Using PBE+D3 in ABINIT, we calculate the band gap of 11 crystals of two elements one by one until a value of 4.910 eV, within 0.200 eV, turns up. These calculations start from structures that had already been relaxed with PBEsol.

The mean atomic masses of all candidates are available beforehand and listed here:

| candidate | structure | mean atomic mass (u) |
|---|---|---|
| CO2 | Ima2 | 15 |
| RbBr | rock salt | 83 |
| GeO2 | Ima2 | 35 |
| CdTe | zinc blende | 120 |
| MgO | rock salt | 20 |
| SnC | P6_3mc | 65 |
| Ba3Ge2 | P4_32_12 | 111 |
| Te2Se7 | P1 | 90 |
| SnO2 | Imma | 50 |
| MgS2 | R-3m | 29 |
| Sn3N4 | I-43d | 59 |

We choose candidates with one rule in mind: in earlier results for crystals of two elements, those with a higher mean atomic mass mostly had a smaller band gap.

We start with Ba3Ge2. Its band gap comes out as 0.416 eV. The result is below the target, which points to a crystal with a lower mean atomic mass. For GeO2, with a mean atomic mass of 35 u, the value obtained is 3.643 eV. Because the result is too low, CO2 is calculated next. Its mean atomic mass of 15 u is lower, and it yields 7.135 eV. The linear estimate from the last two results points to a mean atomic mass near 28 u. The nearest remaining crystal is MgS2 (29 u), which gives 0.994 eV. Following a straight line through the last two points, we look for a mean atomic mass near 20 u. That leads to MgO (20 u), with a result of 4.784 eV. The value is within the tolerance, so the search ends with this crystal after five runs.